**Finding the strain along [1-100] under uniaxial stress that gives ZrSe2 (CdI2 type) a chosen density**

For ZrSe2 (CdI2 type), the density should reach 5.62 g/cm³, within 0.01 g/cm³. The task is to find the strain along [1-100] under uniaxial stress at which this happens. Each run is a MACE-MPA-0+D3(BJ) calculation in MACE. The set of possible settings is -2, -1, 0, +1 and +2 %, and no others can be run.

At -1 %, the first run gives 5.66 g/cm³.

So far the result is too high. Since stretching a crystal usually lowers its density, the next setting should be 0 %. The run with 0 % gives 5.62 g/cm³. This value is close enough to 5.62 g/cm³. No further runs are needed.